The target is a volume per atom of 19.843 Å³ for InAu4Bi (R3), with a tolerance of 0.040 Å³. The setting varied is biaxial strain in the (0001) plane. Each run is a PBEsol calculation in GPAW. The settings that can be computed are -4.5, -3, -1.5 and 0 %.

The search starts at -4.5 %. The result there is 19.585 Å³. The last result was too low. The choice of the next setting follows from the fact that stretching a crystal usually gives it more volume. That setting is -1.5 %. It yields 20.095 Å³. By a straight line through the last two results, the target lies at about -3.0 %. -3 % is the nearest setting that can be used. It gives 19.828 Å³. The result meets the target within the tolerance. No further runs are needed.

Each run from the text above appears in the following table. Rows follow the order of the runs.

| strain (%) | volume per atom (Å³) |
|---|---|
| -4.5 | 19.585 |
| -1.5 | 20.095 |
| -3 | 19.828 |